**Screening films with (11-20) faces for a wanted electron affinity**

We are looking for a crystal among 16 films with (11-20) faces with an electron affinity of 3.81 eV, give or take 0.09 eV. Each candidate is calculated in turn with HSE06@PBE in GPAW. The structures used here come from an earlier relaxation with PBE. The table below lists the band gap for each candidate, as found in earlier calculations.

| candidate | crystal structure | film | band gap (eV) |
|---|---|---|---|
| LiAlO2(11-20) | R-3m | 5.7 Å | 5.17 |
| Mg3Se2S(11-20) | P3m1 | 6.2 Å | 3.60 |
| BaHgO2(11-20) | R-3m | 6.3 Å | 3.44 |
| CsKBr2(11-20) | R-3m | 7.4 Å | 4.62 |
| MgZnCdTe3(11-20) | P3m1 | 6.8 Å | 2.52 |
| MgZnSe2(11-20) | P3m1 | 8.3 Å | 3.19 |
| BN(11-20) | wurtzite | 7.7 Å | 5.46 |
| Zn2CdSe3(11-20) | P3m1 | 8.3 Å | 2.46 |
| SnPbSeS(11-20) | R3m | 6.4 Å | 0.83 |
| MgBeO2(11-20) | P3m1 | 4.5 Å | 4.90 |
| BeTe(11-20) | wurtzite | 12.0 Å | 2.98 |
| SiGe3(11-20) | R3m | 8.0 Å, H-capped | 1.73 |
| K2NaCl3(11-20) | P-3m1 | 4.3 Å | 5.79 |
| MgSiO3(11-20) | R3c | 9.8 Å | 5.25 |
| Ga3AsP2(11-20) | P3m1 | 7.9 Å | 1.86 |
| ZnCd2SeS2(11-20) | P3m1 | 4.1 Å | 3.08 |

To choose among the candidates, we lean on earlier results for films with (11-20) faces. In those, a larger band gap mostly came with a smaller electron affinity.

The first candidate, K2NaCl3(11-20), gives 1.39 eV.

Since that falls short, we go for a smaller band gap. Ga3AsP2(11-20), with a band gap of 1.86 eV, gives 3.79 eV.

The result falls inside the tolerance, so this crystal is the one we were after.